The task is to find the pressure that brings the change in volume per atom of GaSb (zinc blende) to -3.03 %, within 0.40 %. Each run is a PET-OMAD-S calculation in UPET 0.3.1. Runs are available only at 1, 2, 3 and 4 GPa.

At 4 GPa, the first run yields -6.78 %. The first run used an extreme setting. Its value is too low. Only settings on one side remain. The next run uses 3 GPa. It gives -5.33 %. The last two runs define a straight line. That line hits the target at roughly 1.4 GPa. The run at 1 GPa, the nearest setting, gives -1.97 %. Draw a straight line through the last two results. It meets the target near 1.6 GPa. We run the nearest setting, 2 GPa, and get -3.73 %. The search ends without a match. Settings 1 GPa and 2 GPa sit next to each other. Their results enclose -3.03 %. Neither is close enough. The best run is 2 GPa, giving -3.73 %. A linear estimate places the target at about 1.6 GPa.